We determine at what biaxial strain in the (001) plane the band gap of Cd2Bi2S4IBr (Cm) comes to 1.567 eV within a tolerance of 0.008 eV. The calculations are carried out with PBEsol in VASP 6.6.1. Within the present set of calculations, the setting can take only the values 0, +1.2, +2.4 and +3.6 %, and values in between are not accessible.

We begin at 0 %, where the calculation yields 1.673 eV. With the first run placed at the outermost setting and its result above the target, every remaining candidate lies on one side. The next step is +2.4 %, and it gives 1.563 eV. The target of 1.567 eV is thus met within the tolerance, which concludes the search.